The question is which biaxial strain in the (001) plane brings the density of Al2AsP (P-4m2) to 3.002 g/cm³, within 0.004 g/cm³. Each run uses PBEsol in GPAW. Available settings for runs: -1, 0, +1 and +2 %, and none in between.

At 0 %, the result is 3.058 g/cm³. It is known that stretching a crystal usually lowers its density. With the current value too high, the next setting is +1 %, giving 3.029 g/cm³. A linear estimate from the last two runs puts the target near +1.9 %. The closest setting, +2 %, yields 3.002 g/cm³. The result lies within tolerance, and the search is complete after three runs.